The goal is a volume per atom of 12.49 Å³ for CoSi2 (fluorite), with a tolerance of 0.01 Å³, and the setting we vary is the strain along [110] under uniaxial stress. Each run is a PBEsol calculation in the unnamed plane-wave code. We can only run the calculation at a fixed set of settings, namely -1, 0, +1 and +2 %.

At -1 %, the first calculation comes out at 12.45 Å³. The value so far is too low. We know that stretching a crystal usually gives it more volume, so the next setting should lie on the side that corrects this. That points to +1 %, which gives 12.54 Å³. A straight line through the last two results hits the target at roughly -0.1 %. The nearest setting to that is 0 %, which gives 12.49 Å³. That meets the target of 12.49 Å³ within the tolerance. The search took three runs in total.

Here are all the runs described above, in the order they were made.

| strain (%) | volume per atom (Å³) |
|---|---|
| -1 | 12.45 |
| 1 | 12.54 |
| 0 | 12.49 |